For SiC (wurtzite), the biaxial strain in the (10-10) plane is changed until the density is 3.249 g/cm³, within 0.009 g/cm³. All runs are done with AM05 in SIESTA. Only the values -1.2, 0, +1.2 and +2.4 % can be sampled in the calculations.

We start at 0 %. The result is 3.181 g/cm³.

The value is too low at this point. We moved to -1.2 %, since stretching a crystal usually lowers its density. The new value is 3.246 g/cm³.

This meets the target of 3.249 g/cm³ within the tolerance. The search ends.